We look for a crystal with an elastic constant C11 of 181.62 GPa, within 20.00 GPa. There are 13 crystals that contain niobium to choose from. Each candidate is calculated on its own, with PET-OMat-S in UPET.

We already know the volume per atom of every candidate from earlier calculations:

```
candidate            volume per atom (Å³)
TaNbWC3 (P3m1)                      11.05
Ti3Nb3SnSb (R3)                     18.39
Ba2NbAlSe6 (P4/mmm)                 26.95
Ba2NbFeO6 (P4/mmm)                  13.98
Li3NbS4 (P-43m)                     28.20
Ta2Nb2CrWN6 (P-6)                   11.11
NbCrN2 (R-3m)                        9.84
NbWSi2 (R-3m)                       16.48
TiNbMo2O10 (P4mm)                   14.58
Nb2Cu3 (P4/nmm)                     14.48
HfNbMo2C2 (P3m1)                    13.79
TiNb4CN4 (R3m)                      10.88
TiNb3Al2Cu6 (P-3m1)                 14.48
```

For crystals that contain niobium, earlier results show that a larger volume per atom mostly goes with a lower elastic constant C11. We use this to pick the next candidate. We start with NbWSi2. Its elastic constant C11 comes out as 248.24 GPa. The result is too high, so we go to a larger volume per atom. The next candidate is Ti3Nb3SnSb (volume per atom 18.39 Å³). We get 176.36 GPa. This is the crystal we were looking for.